Among 11 crystals that contain antimony, we look for one with a formation energy of -2.3622 eV/atom, within 0.0900 eV/atom, calculating the formation energy with PBEsol in Quantum ESPRESSO for one candidate at a time.

Each candidate's mean nearest-neighbour distance is already available from earlier calculations, and we list these values here.

\begin{tabular}{lr}
\hline
candidate & mean nearest-neighbour distance (Å) \\
\hline
Al2GaIn3Sb6 (P31m) & 2.699 \\
Ga4SbAs2P (P-42m) & 2.440 \\
Sr2GaSbO6 (Fm-3m) & 2.130 \\
Ga3Sb2P (I-4m2) & 2.521 \\
Ti3SbO2 (P-3m1) & 2.249 \\
Nb3SbO10 (Cm) & 1.905 \\
NaAg2Sb (Heusler) & 2.961 \\
CdSb (Pbca) & 2.798 \\
In4Sb3N (P-43m) & 2.456 \\
Ca2SbF (P4/mmm) & 2.600 \\
AlGa5Sb6 (P31m) & 2.642 \\
\hline
\end{tabular}

Earlier results for crystals that contain antimony show that those with a larger mean nearest-neighbour distance mostly have a higher formation energy, and we use this to guide the choice among them.

Calculating In4Sb3N first, we find a formation energy of 0.1230 eV/atom. Since the value is too high, the next candidate should have a smaller mean nearest-neighbour distance. We chose Nb3SbO10, with 1.905 Å, and found -2.3043 eV/atom. This is within the tolerance of the target value, so this crystal is the one we were looking for, found after two runs.